This protocol describes a search through 11 films that contain chromium for a maximum atomic spin moment of 3.80 μB, within 0.03 μB. The candidates are calculated one by one with Quantum ESPRESSO at the PBE level.

Earlier calculations already give the mean nearest-neighbour distance for every candidate. These values are collected in the following table.

| candidate | crystal structure | film | mean nearest-neighbour distance (Å) |
|---|---|---|---|
| CrAgS2(11-20) | R3m | 7.1 Å | 2.34 |
| CrTe(001) | rock salt | 8.6 Å | 2.81 |
| ZrCrRu2(110) | P4/mmm | 6.7 Å | 2.61 |
| CrAs(010) | – | 7 Å, As at the surface | 2.47 |
| TiCrN2(110) | P4/mmm | 6.3 Å | 2.06 |
| Cr2SbAs(010) | – | 7 Å, Sb at the surface | 2.52 |
| NaCrSeS(11-20) | R3m | 7.4 Å | 2.47 |
| Cr3Se4(001) | C2/m | 11.4 Å | 2.46 |
| Mn3CrB4(001) | – | 8 Å, Cr at the surface | 1.94 |
| NbCrO4(110) | I4_1md | 9.4 Å | 1.90 |
| CrCuF4(100) | Cmmm | 13.5 Å | 1.97 |

Previous results for films that contain chromium suggest a rule we can use here: a larger mean nearest-neighbour distance mostly comes with a larger maximum atomic spin moment. We pick candidates accordingly.

The first candidate is TiCrN2(110). Its maximum atomic spin moment comes out as 2.52 μB.

We are below the target and go to a larger mean nearest-neighbour distance: the calculation for CrTe(001), with a mean nearest-neighbour distance of 2.81 Å, yields 3.79 μB.

This crystal is therefore the one we were looking for, and the search ends after two runs.